Here is how I looked for the strain along [0001] under uniaxial stress that brings the uniaxial stress of Ge3Sn (P3m1) to 1.7 GPa, within 0.2 GPa. All runs used GFN1-xTB in tblite 0.8.0. Keep in mind that the calculations can only be done at -2.4, -1.2, +1.2 and +2.4 %.

Starting at +1.2 %, the calculation gave 1.2 GPa. With the current value too low, and given that more stretching needs more tensile stress, the sensible next step was +2.4 %. It produced 1.8 GPa. Since that falls inside the tolerance, no further runs were needed. In total it took two runs.